We want the pressure at which ZrHfSnO6 (P3m1) has a mean nearest-neighbour distance of 2.188 Å, give or take 0.001 Å. The runs below use PET-OMat-S in UPET 0.3.1. The choice is limited to 0, 2.5, 5 and 7.5 GPa, so any answer has to be one of those.

Starting at 2.5 GPa, the run gives 2.194 Å.

The value so far is too high. Since pressure usually brings the atoms closer together, the next setting to try is 7.5 GPa, and that gives 2.181 Å.

A straight line through the last two runs reaches the target at about 4.8 GPa. The nearest available setting is 5 GPa, which gives 2.188 Å.

That is within the tolerance, so the search stops here.